# Selection of a crystal by minimum direct gap from crystals of three elements

Which of 9 crystals of three elements comes to a minimum direct gap of 6.522 eV, within 0.200 eV, was determined through successive r2SCAN+D3(BJ) calculations in VASP 6.6.1, one candidate per run. Before the calculations, the structures were relaxed with r2SCAN.

The following table lists the candidates with their previously known mean atomic masses.

| candidate | structure | mean atomic mass (u) |
|---|---|---|
| Al2SiO5 | C2/c | 20.3 |
| SrZn2N2 | P-3m1 | 49.3 |
| LaLuS3 | C2/m | 82.0 |
| Zn3CdSe4 | Pmm2 | 78.1 |
| Li2SiO3 | Cmc2_1 | 15.0 |
| InSiP | R3m | 58.0 |
| MgZn3O4 | Cm | 35.6 |
| Mg3Zn2O5 | R-3m | 28.4 |
| Mg2GeO4 | P-3m1 | 26.5 |

Among crystals of three elements, a higher mean atomic mass has in earlier results mostly gone with a smaller minimum direct gap, which served as a guide in choosing the next candidate.

For Mg3Zn2O5, the first crystal calculated, the minimum direct gap is 3.641 eV. As the value is below the target, Li2SiO3 is chosen next for its lower mean atomic mass of 15.0 u, and it gives 6.408 eV. This crystal is therefore the one that was sought, and the search ended there.